Suppose we need a crystal with a degree of spin polarisation near the Fermi level of 8 %, within 2 %, from a set of 8 crystals of space group Pmmm. Calculations with rVV10 in VASP 6.6.1 are done for one candidate after another. The crystal structures had been relaxed beforehand with PBEsol. The following table gives the known mean atomic mass for every candidate.

```
candidate    mean atomic mass (u)
MnFe2Co3Ni2                    58
Fe2Ni2Pt3Ir                   126
Al4CoNi2Ru                     48
Fe2Co3Ni2Pt                    75
Fe2Ni2CuPt3                   110
Fe2Ni2PdPt3                   115
HfTi2CrN4                      48
MnFe2Ni2Pt3                   109
```

For crystals of space group Pmmm, a higher mean atomic mass mostly goes with a higher degree of spin polarisation near the Fermi level, as earlier results show. We use this to choose among the candidates.

We begin with Fe2Co3Ni2Pt, which gives 45 %. The result is too high. Following the rule of thumb, we pick Al4CoNi2Ru, which has a lower mean atomic mass of 48 u, and obtain 9 %. That settles the search: this crystal is the one that was looked for.